For CdCu2Sn (P-6m2), the volume per atom depends on the biaxial strain in the (11-20) plane. Runs with PET-OMat-S in UPET 0.3.1 find the biaxial strain in the (11-20) plane that gives 18.97 Å³, within 0.01 Å³. Calculations can be done at -1.2, 0, +1.2 and +2.4 % and at no other setting.

The first run, at +1.2 %, gives 19.05 Å³. Result so far: too high. From physics, stretching a crystal usually gives it more volume. The search therefore continues with 0 %, which gives 18.97 Å³. This matches 18.97 Å³ within the tolerance. The search stops after two runs.